**Reaching a chosen density in MgCd2Te2S (Imm2) by adjusting biaxial strain in the (100) plane**

Calculations with PBE in VASP 6.6.1 are used to determine the biaxial strain in the (100) plane at which the density of MgCd2Te2S (Imm2) comes to 4.699 g/cm³, within a tolerance of 0.008 g/cm³. In answering it, we can draw only on calculations at 0, +1, +2 and +3 %, the settings at which runs are possible.

At +3 %, the initial run gives a value of 4.535 g/cm³. The result up to this point is too low. It is known that stretching a crystal usually lowers its density, so the setting has to be shifted accordingly, and with +1 % the calculation gives 4.644 g/cm³. From the last two points, a straight line hits the target at about 0.0 %. Running at 0 %, as close as the settings allow, yields 4.697 g/cm³. Since this is within the tolerance, no further runs are needed, and the search ends after three runs.